At what share of Sb replaced by As does AlGa3Sb4 (Amm2) get a formation energy of -0.381 eV/atom, within 0.010 eV/atom? Calculations with MACE-MPA-0 in MACE answer that. Keep in mind that calculations could only be done for 0, 25, 50, 75 and 100 %.

First try: 0 %, which gives -0.166 eV/atom. With the first run at the end of the range already too high, the search could only move one way. Running 25 % gave -0.190 eV/atom. Continuing in the same direction to 50 % gives -0.250 eV/atom. That moved the right way but not far enough, so the next run is at 100 %, further on. It gives -0.387 eV/atom. With that, the target is met within tolerance and no further runs are needed. By interpolation between the runs, the setting for exactly -0.381 eV/atom is near 97.8 %.